Which of 10 crystals that contain germanium has a minimum direct gap of 0.884 eV, within 0.200 eV, is examined here with HSEsol in VASP 6.6.1, the minimum direct gap being calculated for one candidate at a time. The geometries used here had been obtained beforehand by relaxation with PBEsol.

The following table gives the mean atomic mass of every candidate, which is known in advance.

| candidate | structure | mean atomic mass (u) |
|---|---|---|
| CaLi2GeO4 | I-42m | 24 |
| GeO2 | P3_221 | 35 |
| La2SiGeO7 | Cm | 45 |
| Ge2SnTe3 | P-3m1 | 108 |
| Y2SiGeO7 | Cm | 36 |
| Sc2SiGeO7 | Cm | 28 |
| Si5GeN8 | F-43m | 23 |
| Si3Ge4Sn3 | Cm | 73 |
| CuAgGeS3 | Cm | 57 |
| Si2Ge3Sn | Imm2 | 65 |

Among crystals that contain germanium, a higher mean atomic mass has been found in earlier results to go mostly with a smaller minimum direct gap, and the selection was guided accordingly.

1. The search is begun with La2SiGeO7, giving 6.026 eV.
2. To lower the result, a crystal with a higher mean atomic mass is selected: Ge2SnTe3 (108 u). Its calculation yields 0.312 eV.
3. This result is too low, so a crystal with a lower mean atomic mass is taken next: Si3Ge4Sn3, with a mean atomic mass of 73 u. It gives 0.761 eV.

The target of 0.884 eV is reached within the tolerance, and the search was completed after three runs with this crystal.